### Tuning the density of Au (fcc) by pressure

At which pressure does the density of Au (fcc) reach 20.7 g/cm³, within 0.1 g/cm³? This was determined by PBEsol calculations in VASP. Only the following settings can be computed: 0, 4, 8 and 16 GPa.

The first run, at 8 GPa, gives 20.1 g/cm³. The result up to this point is too low. Given that pressure raises the density, the setting 16 GPa is taken next, and it gives 20.7 g/cm³. This result is close enough to the target, within the stated tolerance, and the search ends at this point.